## Finding the share of Si replaced by Sn that gives Si5GeN8 (Pm) the wanted maximum zone-centre vibration frequency

Goal: find the share of Si replaced by Sn at which Si5GeN8 (Pm) has a maximum zone-centre vibration frequency of 1027.05 cm⁻¹, give or take 10.00 cm⁻¹. Method: PBEsol in the unnamed plane-wave code. Calculations were possible at 0, 40, 60, 80 and 100 %, and at no other settings.

The first calculation, at 100 %, gives 808.14 cm⁻¹. First run: an extreme setting, and the value is too low. There is nothing further out in that direction, so the search moves the other way. 60 % gives 946.68 cm⁻¹.

Drawing a straight line through the last two results puts the target near 37 %. I ran the nearest setting, 40 %, and got 990.07 cm⁻¹. Good direction, too small a step. At 0 % the result is 1031.58 cm⁻¹. Close enough to the target of 1027.05 cm⁻¹. Done after four runs.